To find which of 10 crystals that contain carbon reaches a minimum direct gap of 3.87 eV to within 0.20 eV, candidates were calculated in turn using PW91 as implemented in ABINIT. Before the calculations, the structures were relaxed with PBE. The mean atomic mass of each candidate is already known and is listed in the following table.

```
candidate	mean atomic mass (u)
SiC (wurtzite)	20
SiC (zinc blende)	20
VTlC2 (R3m)	70
Si7PbC8 (P3m1)	31
SiCO4 (C2)	17
SnCO4 (C2)	32
SiC (P3m1)	20
VInC2 (R3m)	47
VGaC2 (R3m)	36
VAlC2 (R3m)	25
```

The choice was guided by earlier results for crystals that contain carbon, in which a higher mean atomic mass usually accompanied a smaller minimum direct gap.

The search begins with VInC2, which gives 1.18 eV.

The result lies below the target, and the search moves to a lower mean atomic mass. For SiC (wurtzite) (20 u) the calculation yields 3.97 eV.

Its result meets the target of 3.87 eV within the tolerance, which identifies it as the crystal sought.